For YInN2 (P4/nmm), we want to find the strain along [110] under uniaxial stress at which the density comes to 7.173 g/cm³, within 0.006 g/cm³. We answer this with calculations using PET-MAD-S 1.6+D3(BJ) in UPET. To answer this, we work with a short list of settings: -1.6, -0.8, 0, +0.8 and +1.6 %. No other settings can be used for the runs.

To start, we run the calculation at +1.6 %. It gives 7.044 g/cm³. Let us use what we know from physics. The current value is too low, and stretching a crystal usually lowers its density. That points us toward 0 %, and the calculation gives 7.109 g/cm³. A linear estimate from the last two runs puts the target at about −1.58 %. The nearest setting we can use is −1.6 %, which gives 7.170 g/cm³. This is within the tolerance, so we stop. In total the search needed three runs.

To keep track of the steps, all runs are collected here in the order they were carried out.

```
strain (%)  density (g/cm³)
1.6                   7.044
0                     7.109
−1.6                  7.170
```